Our task is to find a crystal. It should have a minimum direct gap of 0.67 eV, within 0.09 eV. The candidates are 15 crystals that contain germanium, and we calculate them one by one with PBEsol in VASP 6.6.1. We already know the mean nearest-neighbour distance for every candidate from earlier calculations. Here they are.

| candidate | mean nearest-neighbour distance (Å) |
|---|---|
| Si2GeSn3N8 (Cm) | 1.9156 |
| K2GeSnCl6 (Pm) | 2.5869 |
| Li2GeS3 (Cc) | 2.2562 |
| CsGeBr3 (cubic perovskite) | 2.9582 |
| MnGeO3 (R-3) | 1.9194 |
| ZrSi3Ge2N8 (Pm) | 1.7781 |
| TiGeO3 (P4mm) | 1.9055 |
| Sr3GeS (P3m1) | 3.0184 |
| Si2Ge3 (R-3m) | 2.4022 |
| LaTaGe2O6 (C2/m) | 1.9993 |
| WGe2O5 (C2/m) | 1.8813 |
| Si2GeN4 (R3m) | 1.8457 |
| Si3GeO8 (Cm) | 1.7762 |
| MgCdGe2O4 (P4mm) | 2.0323 |
| Ti5Pt5Si2Ge3 (R3m) | 2.5302 |

Here is a useful pattern from earlier results. Among crystals that contain germanium, the minimum direct gap is mostly smaller when the mean nearest-neighbour distance is larger. This guides the search. First we calculate WGe2O5. The result is 2.82 eV. This result is too high. So we pick a crystal with a larger mean nearest-neighbour distance. We choose K2GeSnCl6, whose mean nearest-neighbour distance is 2.5869 Å. It gives 2.84 eV. Here the rule of thumb fails. K2GeSnCl6 moved us away from the target. The mean nearest-neighbour distance does not explain everything. We continue. A larger mean nearest-neighbour distance should lower the result. Candidate Sr3GeS (3.0184 Å) gives 0.64 eV. We are done. Sr3GeS gives 0.64 eV, close enough to 0.67 eV. In total we needed three runs.